The surface energy of films with (101) faces that contain silicon and the search for a prescribed value

The following question is considered: which of 11 films with (101) faces that contain silicon has a surface energy of 1.32 J/m², within 0.04 J/m²? The surface energy is obtained with MACE-MPA-0 in MACE, one candidate after another. For each candidate, the mean nearest-neighbour distance has already been calculated. The values are given below.

\begin{tabular}{lrrr}
\hline
candidate & crystal structure & film & mean nearest-neighbour distance (Å) \\
\hline
CoPtSi4(101) & P4/mmm & 6.4 Å & 2.3385 \\
NbNiSi(101) & P4\_2/mmc & 9.9 Å & 2.3492 \\
TiNiSi4(101) & P4/mmm & 12.6 Å & 2.3726 \\
Zr2Si(101) & I4/mcm & 6.2 Å & 2.7041 \\
MnSi2(101) & I4/mcm & 5.4 Å & 2.3308 \\
CoNiSi4(101) & P4/mmm & 12.3 Å & 2.3045 \\
LaFeSi(101) & P4/nmm & 10.5 Å & 2.4725 \\
NiRuSi4(101) & P4/mmm & 9.5 Å & 2.3554 \\
Ta2Si(101) & I4/mcm & 5.8 Å & 2.5868 \\
Co5Si3Ge2(101) & P4/mmm & 10.8 Å & 2.3293 \\
Hf2Si(101) & I4/mcm & 10.0 Å & 2.7031 \\
\hline
\end{tabular}

The selection makes use of the observation, from earlier results for films with (101) faces that contain silicon, that a larger mean nearest-neighbour distance is mostly accompanied by a higher surface energy.

1. The first candidate is Ta2Si(101), for which a surface energy of 2.56 J/m² is obtained.
2. A crystal with a smaller mean nearest-neighbour distance is needed because the last value is too high. The choice falls on CoNiSi4(101) (mean nearest-neighbour distance 2.3045 Å), which gives 1.34 J/m².

With this, the crystal that was sought has been found.